Which of 11 point defects in crystals that contain carbon has a change in volume per atom of 2.4 %, within 0.2 %? The change in volume per atom is calculated for one candidate at a time. The calculations use r2SCAN in VASP 6.6.1. Earlier calculations give the distance to the site's neighbours of each candidate. The table lists them.

| candidate | crystal structure | defect | mean distance to neighbours (Å) |
|---|---|---|---|
| Si4GeC3 | Amm2 | P-doped, cell of 32 atoms | 2.1601 |
| Ti5NbC3N3 | Cm | 11.1% Se | 2.4245 |
| ZrTiC2 | R-3m | 25% W | 2.1960 |
| TiNbC2 | R-3m | N-doped, cell of 28 atoms | 2.2173 |
| TaWSi2C4 | P3m1 | N-doped, cell of 32 atoms | 1.9899 |
| Ta2Nb3CN4 | P3m1 | Si-doped, cell of 40 atoms | 2.3761 |
| Si3Ge5C2 | Cm | 20% Sb | 2.6258 |
| SiC | P6_3mc | 12.5% Ga | 2.0047 |
| Si5SnC6 | P3m1 | 16.7% N | 1.9126 |
| ZrTiCN | R3m | Hf-doped, cell of 28 atoms | 2.2577 |
| CuBC4N4 | P-43m | Co-doped, cell of 40 atoms | 1.9009 |

Earlier results cover point defects in crystals that contain carbon. In them, the change in volume per atom is mostly larger where the distance to the site's neighbours is larger. This helps decide which candidate to try.

1. The first candidate is Hf-doped ZrTiCN. Its change in volume per atom comes out at -0.3 %.
2. Too low. The next candidate needs a larger distance to the site's neighbours. That is Si3Ge5C2 with 20% Sb, at 2.6258 Å. Its result is 5.2 %.
3. A linear estimate points to a distance to the site's neighbours of roughly 2.4384 Å. Of the remaining crystals, Ti5NbC3N3 with 11.1% Se is closest, with 2.4245 Å. The calculation gives 4.5 %.
4. The value is too high. The next crystal, Si-doped Ta2Nb3CN4, has a smaller distance to the site's neighbours: 2.3761 Å. It gives 2.5 %.

This is the crystal we were looking for.